This section looks for a crystal among 12 sheets that contain oxygen whose ionisation energy is 9.08 eV, give or take 0.30 eV. Candidates are calculated one by one with r2SCAN+rVV10 in VASP.

From earlier calculations, we have the following values of band gap for the candidates.

| candidate | form | band gap (eV) |
|---|---|---|
| PtO2 | single layer | 2.0 |
| MoO3 | 3 layers | 2.3 |
| FeH2O2 | 3 layers | 0.2 |
| CrClO | 2 layers | 1.5 |
| Cs2O | single layer | 0.9 |
| SnO2 | single layer | 3.4 |
| ZnMoO4 | 2 layers | 3.1 |
| Tl2O | single layer | 1.2 |
| NbSn2BiO6 | single layer | 3.0 |
| NiH2O2 | 4 layers | 2.0 |
| SnPHO3 | 2 layers | 4.0 |
| CoMoTeO6 | 2 layers | 1.6 |

Earlier results for sheets that contain oxygen show that those with a larger band gap mostly have a higher ionisation energy, which helps guide the choice here.

Our first calculation, for PtO2, yields 7.34 eV. Since the result is below the target, the next candidate should have a larger band gap. We pick NbSn2BiO6 (3.0 eV), which gives 5.84 eV. Contrary to expectation, NbSn2BiO6 takes us further from the target. The band gap is evidently not the whole story, and the search continues. With the result below the target, we try SnO2, whose band gap of 3.4 eV is larger. Its result is 8.80 eV. This is the crystal we were looking for, so the search stops here.